Tuning the density of TaGaSe4 (P2/m) by strain along [001] under uniaxial stress

This search determines the strain along [001] under uniaxial stress that brings the density of TaGaSe4 (P2/m) to 6.628 g/cm³, within 0.006 g/cm³. Calculations use rev-vdW-DF2 and are performed in CP2K 2026.2. Runs are available only at the following settings: -1.5, 0, +1.5 and +3 %.

The initial calculation at 0 % yields 6.595 g/cm³. As stretching a crystal usually lowers its density, a value that is too low indicates on which side to continue. The next run uses −1.5 % and yields 6.629 g/cm³. This meets the target: at −1.5 % the value is 6.629 g/cm³. The search used two runs.